## Finding the thickness of a film with (10-10) faces at which MgSe (wurtzite) reaches a target ionisation energy

For MgSe (wurtzite), which thickness of a film with (10-10) faces brings the ionisation energy to 6.259 eV, within 0.004 eV? We calculate it with PBEsol, using VASP. Any run has to use one of 7.3, 11, 14.6 and 18.3 Å. Settings in between are not available.

The first run, at 18.3 Å, gives 6.235 eV. The first run used a setting at the end of the range. Its result was too low. Only settings on one side remain. The next run uses 14.6 Å. It gives 6.241 eV. That step went the right way but not far enough, so we go on to 11 Å. It gives 6.258 eV. That is within the tolerance, so the search stops here.